We want the pressure at which RbScTi2O6 (I-42m) has a minimum direct gap of 2.36 eV, to within 0.01 eV. To find it we run r2SCAN in VASP at several settings. Only 0, 2.5, 5 and 10 GPa are available as settings for a run.

At 5 GPa the result is 2.40 eV.

We are above the target and do not yet know which way to move. So the next run is at 2.5 GPa, which gives 2.36 eV. That meets the target of 2.36 eV within the tolerance, so no further runs are needed.